For HfNb4C2N3 (R3m), we search for the pressure that brings the lattice parameter c to 38.93 Å within 0.03 Å. Each run is a SevenNet-0 calculation in SevenNet. The choice is limited to 0, 4, 8 and 16 GPa. Runs at other settings are not possible.

We start at 16 GPa and obtain 38.41 Å. The result so far is too low, and pressure usually shortens the lattice parameters. On that basis the search continues with 8 GPa, which returns 38.69 Å. A straight line through the last two runs reaches the target at about 1.1 GPa. The nearest available setting is 0 GPa, which gives 39.00 Å. With the target between the values at 0 GPa and 8 GPa, we choose 4 GPa next and obtain 38.83 Å. No setting reaches the target of 38.93 Å within the tolerance. The neighbouring settings 0 GPa and 4 GPa give results on either side of it, but neither is close enough. The closest is 0 GPa, with 39.00 Å. A straight line between the two results reaches the target at about 1.6 GPa.